The mean nearest-neighbour distance of SiC (Imm2) was calculated with VASP at the PBE level for several values of the strain along [010] under uniaxial stress, until a value of 1.750 Å was reached within 0.001 Å. Runs can be performed only at the settings -1.5, -0.75, 0, +0.75 and +1.5 %, and no intermediate values are accessible.

The search was started at +1.5 %, where 1.759 Å was found.
The value obtained so far was too high. Since stretching a crystal usually moves its atoms apart, the search moved to 0 %, which gave 1.753 Å.
From a straight line through the two most recent points, the target is expected at about −0.75 %. The run at −0.75 %, the nearest available setting, yielded 1.750 Å.
The target of 1.750 Å is thus met within the tolerance, and the search was concluded after three runs.